We search for the pressure that brings the lattice parameter c of W3MoO12 (I4mm) to 7.9041 Å. The tolerance is 0.0100 Å. All runs use PET-MAD-S 1.6 in UPET 0.3.1. The runs are limited to 0, 2, 4 and 6 GPa.

The first run, at 2 GPa, gives 7.9445 Å. The value so far is too high. We know that pressure usually shortens the lattice parameters. This points to 4 GPa as the next setting. It gives 7.8738 Å. No setting meets the target. The results for the neighbours 2 GPa and 4 GPa bracket 7.9041 Å, but both miss the tolerance. The nearest is 4 GPa, at 7.8738 Å. Linear interpolation puts the target near 3.1 GPa.